For Sb2AsTe2 (C2/m), the aim is to find the share of Te replaced by Se at which the density comes to 6.13 g/cm³, within 0.01 g/cm³, using r2SCAN+D3(BJ) calculations in VASP. Only the settings 0, 25, 50, 75 and 100 % were available for the runs.

A first run is made at 100 % and gives 5.99 g/cm³. Because the opening run already used the outermost setting and came out too low, the search could move in one direction only. The next run used 75 %, with the result 6.04 g/cm³.

Linear estimation from the last two runs gives about 30 %. Of the available settings, 25 % lies nearest, and it yields 6.20 g/cm³. Drawing a straight line through the last two results puts the target at about 47 %, so the next run is at 50 %, the nearest setting available. It gives 6.13 g/cm³. With this value inside the tolerance, the search is complete after four runs.